Here we're looking for the biaxial strain in the (001) plane that gives SnO2 (rutile) an elastic constant C13 of 179 GPa, within 2 GPa. The calculations are done with PBEsol in Quantum ESPRESSO. The runs are limited to -3, -2, -1 and 0 %, with nothing in between.

We start at −2 % and get 167 GPa. The value is below the target, but one run doesn't tell us which way to move. At −1 % we get 156 GPa.

A linear estimate based on the last two runs says about −3.1 %. The nearest setting we have is −3 %, giving 178 GPa. That's within the tolerance of the target, so we can stop here.

For reference, this is the full list of runs, kept in the order we ran them.

| strain (%) | C13 (GPa) |
|---|---|
| −2 | 167 |
| −1 | 156 |
| −3 | 178 |